## Searching crystals of space group R-3m for a target Fermi velocity

We screened 10 crystals of space group R-3m for a Fermi velocity of 12.9 ×10⁵ m/s, within 0.4 ×10⁵ m/s, by calculating one candidate at a time with PBE in Quantum ESPRESSO. Each candidate is listed below together with its known mean atomic mass.

```
candidate  mean atomic mass (u)
TiWC2                      63.9
CoNi2Pt                    92.8
TiCo                       53.4
Y2CN                       51.0
HfCrC2                     63.6
RuMoN2                     56.3
Al3Ag                      47.2
In2PTe                     97.1
InAg                      111.3
Ag3Au                     130.1
```

Previous results on crystals of space group R-3m showed the mean atomic mass and the Fermi velocity mostly rising together, those with a higher mean atomic mass having a higher Fermi velocity. This guided the search. First, 3.1 ×10⁵ m/s was obtained for CoNi2Pt. Since the value fell short of the target, the next candidate was chosen with a higher mean atomic mass. The calculation for Ag3Au (130.1 u) yielded 13.0 ×10⁵ m/s. The result met the target of 12.9 ×10⁵ m/s within the tolerance, and this crystal was taken as the one sought.